Worked exercise: searching crystals of space group P-6 for a given density of states near the Fermi level

The task is to find, among 8 crystals of space group P-6, one whose density of states near the Fermi level is 0.68 states/eV per atom to within 0.02 states/eV per atom. Each candidate is calculated in turn with PBE in SIESTA. Before these calculations, the structures were relaxed with a different method, PBEsol.

We already know the mean atomic mass of all candidates:

```
candidate,mean atomic mass (u)
Nb3Co3SiGe2,70
Ta2MoN3,83
Mn3Ni3AsP2,53
Zr3Co3SiGe2,69
TiTa2N3,75
Hf3Co3SiGe2,98
Ti3Co3SiGe2,55
Ta2CrN3,76
```

We can be guided by a trend seen before in crystals of space group P-6: those with a higher mean atomic mass mostly have a lower density of states near the Fermi level.

Starting with TiTa2N3, we find a density of states near the Fermi level of 0.24 states/eV per atom.

The value falls short, which points to a crystal with a lower mean atomic mass. For Ti3Co3SiGe2 (mean atomic mass 55 u) the calculation yields 0.78 states/eV per atom.

This is too high, so we turn to a crystal with a higher mean atomic mass: Zr3Co3SiGe2, with 69 u. It gives 0.68 states/eV per atom.

Since this crystal meets the target, the search is finished after three runs.